Which of these 10 crystals that contain zinc has a minimum direct gap of 2.315 eV, within 0.090 eV? We calculate the minimum direct gap with optPBE-vdW in VASP 6.6.1, one candidate at a time. We do know one thing in advance: the mean atomic mass of each candidate, listed below.

| candidate | mean atomic mass (u) |
|---|---|
| ZnCuAgSiSe4 (I-4) | 72.6 |
| Zn2SiSnAs4 (I-4) | 72.2 |
| Zn2GaPN4 (I-4) | 35.9 |
| Zn2AlAuTe4 (I-42m) | 108.1 |
| ZnS (P6_3mc) | 48.7 |
| NaZn2AlTe4 (I-42m) | 86.4 |
| MgZnTe2 (P3m1) | 86.2 |
| ZnAlPSe (R3m) | 50.6 |
| ZnInPTe (R3m) | 84.7 |
| Zn2AlAgTe4 (I-42m) | 97.0 |

For crystals that contain zinc, earlier results give a useful rule: the mean atomic mass and the minimum direct gap mostly move in opposite directions, so a higher mean atomic mass points to a smaller minimum direct gap. We let this guide the search.

1. Our first calculation is for MgZnTe2, with a result of 1.185 eV.
2. Since we are below the target, we move to a lower mean atomic mass. The candidate is ZnAlPSe (50.6 u), and it gives 1.917 eV.
3. To bring the result up, we pick a crystal with a lower mean atomic mass, namely Zn2GaPN4 at 35.9 u. The calculation gives 2.783 eV.
4. A linear estimate from the last two results points to a mean atomic mass near 43.8 u. The closest remaining candidate is ZnS (48.7 u), which gives 1.993 eV.

After four runs, the search ends without a match. The results so far, together with the rule that guided the search, place the wanted crystal at a mean atomic mass between 35.9 u and 48.7 u, but none of the untried candidates falls in that range. The closest result was that of ZnS, at 1.993 eV.